### Which biaxial strain in the (0001) plane gives K3Sb2Cl9 (P321) the volume per atom we want

Take K3Sb2Cl9 (P321). Which biaxial strain in the (0001) plane gives it a volume per atom of 32.823 Å³, to within 0.100 Å³? We'll find out by running r2SCAN in VASP. The choices are -3, -1.5, 0, +1.5 and +3 %. Those are the only settings we can run.

At 0 %, the result is 32.264 Å³. That's our starting point.

Our value is too low. Because stretching a crystal usually gives it more volume, the next step is +1.5 %. It gives 32.873 Å³.

That is inside the tolerance. We end the search after two runs.

For exactly 32.823 Å³, interpolation between the runs gives about +1.38 %.